Picking a crystal by its surface energy: a look at films with (10-10) faces

We are looking for a crystal with a surface energy of 1.3 J/m², within 0.1 J/m², among 9 films with (10-10) faces. The surface energy of each candidate is calculated with SevenNet-l3i5 in SevenNet, one by one.

Earlier calculations already give the mean nearest-neighbour distance of each candidate, as listed below.

| candidate | crystal structure | film | mean nearest-neighbour distance (Å) |
|---|---|---|---|
| Lu4Zn2CuIr(10-10) | R-3m | 5.5 Å | 2.742 |
| HfN(10-10) | NiAs type | 8.1 Å | 2.209 |
| Zr2TiN3(10-10) | P-3m1 | 5.5 Å | 2.063 |
| NiCu(10-10) | R-3m | 3.6 Å | 2.391 |
| CoSn(10-10) | P6/mmm | 6.0 Å | 2.548 |
| HgTe(10-10) | P3_121 | 10.9 Å | 2.750 |
| HfTaC2(10-10) | R-3m | 5.5 Å | 2.100 |
| Co(10-10) | hcp | 6.5 Å | 2.410 |
| GaN(10-10) | wurtzite | 11.0 Å | 1.914 |

Among films with (10-10) faces, a larger mean nearest-neighbour distance has mostly gone together with a lower surface energy in earlier results. That helps decide which candidate to try.

The search begins with HgTe(10-10), giving 0.1 J/m². That is too low, so the next pick has a smaller mean nearest-neighbour distance: NiCu(10-10), at 2.391 Å. It gives 1.8 J/m². A linear estimate from the last two results points to a mean nearest-neighbour distance near 2.497 Å. Of those still untested, CoSn(10-10) is closest at 2.548 Å, and it comes out at 1.3 J/m². This is the crystal we were looking for.